The question is which of 10 crystals of two elements has an effective hole mass of 0.913 mₑ, within 0.050 mₑ. The effective hole mass is calculated with PBE in VASP, for one candidate at a time. Below, the band gap of each candidate is given. All values stem from earlier calculations.

```
candidate    structure  band gap (eV)
Ta2O5             C2/m           3.18
Si7Ge            P-4m2           0.55
Sn3As4           P-43m           0.37
Rb2Se5      P2_12_12_1           1.05
SiSe2           P6_222           0.79
Si9Ge              I-4           0.60
Bi2S3             Pnma           1.38
TiO2              Pbcn           2.58
MnO2              Pnma           0.80
BAs        zinc blende           1.20
```

Earlier work on crystals of two elements gives a rule. A larger band gap mostly means a larger effective hole mass. The search follows this rule.

First, BAs is calculated. The result is 0.231 mₑ. The value is too low. So the search moves to a larger band gap. The next candidate is TiO2 (2.58 eV), which gives 1.528 mₑ. The result is too high. The next candidate is Bi2S3, with a smaller band gap of 1.38 eV. It gives 0.877 mₑ. That matches the target. No further crystal needs to be checked.